The question is at which biaxial strain in its plane the mean nearest-neighbour distance of SnPbO2 (single layer) reaches 2.255 Å, within 0.001 Å. Calculations with SevenNet-l3i5 in SevenNet 0.13.0 answer it. Runs are available only at the following settings: 0, +0.8, +1.6 and +3.2 %.

Starting at 0 % gives a value of 2.239 Å.

It is known that stretching a crystal usually moves its atoms apart. The value reached so far is too low. The next run therefore uses +1.6 %. Its result is 2.247 Å.

A straight line through the last two runs reaches the target at about +3.20 %. The nearest available setting is +3.2 %. It gives 2.255 Å.

This is close enough to the target. No further runs are needed.

The table below lists all runs in the order in which they were made.

| strain (%) | mean nearest-neighbour distance (Å) |
|---|---|
| 0 | 2.239 |
| 1.6 | 2.247 |
| 3.2 | 2.255 |